### Searching crystals that contain strontium for a given band gap

The question addressed here is which of 12 crystals that contain strontium reaches a band gap of 3.49 eV, allowing a deviation of 0.20 eV. Candidates were calculated singly with HSE06 in VASP. For each candidate, the formation energy has already been calculated. These values are collected below.

```
candidate  structure  formation energy (eV/atom)
SrCaO2          R-3m                     -2.8888
Sr2ZrHfO6       I4/m                     -3.5043
SrZnAsF       P4/nmm                     -2.0390
SrSnO3        I4/mcm                     -2.3103
BaSrO2        P4/mmm                     -2.6593
Sr2LiAuO4     P4/mmm                     -1.9175
Sr2AuAs      Heusler                     -1.0065
SrCaO2        P4/mmm                     -2.8657
SrCa2SbN      P4/mmm                     -1.0922
SrCa2AsN      P4/mmm                     -1.0699
Ba2SrS3         Immm                     -2.2858
SrCa2PN       P4/mmm                     -0.9777
```

Earlier results for crystals that contain strontium show that those with a higher formation energy mostly have a smaller band gap. This tendency guides the choice of the next candidate.

The value obtained for Sr2LiAuO4, the starting candidate, is 3.04 eV. To raise the result, a candidate with a lower formation energy is needed. SrZnAsF, at -2.0390 eV/atom, gives 1.54 eV. The result for SrZnAsF does not follow the expected trend and moves away from the target. The formation energy is therefore only a partial guide, and further candidates are considered. The next candidate is SrCaO2 (R-3m), selected for its lower formation energy of -2.8888 eV/atom, since the previous value was too low. Its result is 4.94 eV. Linear estimate from the last two points: target at a formation energy of about -2.5264 eV/atom. Closest remaining candidate: BaSrO2, at -2.6593 eV/atom. Result: 3.59 eV. This is the crystal that was looked for, and the search concludes after four runs.